The target is a volume per atom of 8.702 Å³ for AlN (wurtzite), to within 0.200 Å³. The setting varied is share of Al replaced by B, and each run uses PBEsol in VASP 6.6.1. Of all possible settings, only 0, 33.3, 66.7, 83.3 and 100 % are covered by calculations.

The first run, at 83.3 %, gives 6.552 Å³.
Too low, and with only one point the trend is unknown. A run at 100 % gives 5.885 Å³.
The last two runs, joined by a straight line, point to roughly 29 %. 33.3 % is the closest setting available and yields 8.736 Å³.
With that, the result lies within the tolerance, and the search stops after three runs.